This memo sets out a search among 12 crystals that contain magnesium for a minimum direct gap of 1.34 eV within 0.10 eV, calculating one candidate at a time with AM05 in Quantum ESPRESSO. Structural relaxation was carried out separately, with PBEsol, prior to these calculations. Each candidate's mean atomic mass is known in advance, as shown here.

```
candidate  structure  mean atomic mass (u)
Mg3ZnS4         R-3m                  33.3
MgZnTe2          R3m                  86.2
MgZn2S3        I-4m2                  41.9
MgZn2O3        I-4m2                  33.8
Mg3Se2S        I-4m2                  43.8
Mg5ZnSe6        C2/m                  55.1
CaMgTe2         P3m1                  79.9
MgCdHF3         Cmcm                  32.5
Mg3ZnSe4        R-3m                  56.8
MgSiN2        Pna2_1                  20.1
Mg2SiSnN4        I-4                  31.4
MgGaInO4         R3m                  39.0
```

For crystals that contain magnesium, previous results indicate that the minimum direct gap is mostly smaller where the mean atomic mass is higher. The choice of the next candidate follows this trend.

1. First candidate: CaMgTe2, giving a minimum direct gap of 2.41 eV.
2. The value exceeds the target. We therefore moved to MgZnTe2, whose mean atomic mass is higher at 86.2 u, and obtained 1.38 eV.

The result lies within tolerance of the target of 1.34 eV, so the search closes with this crystal.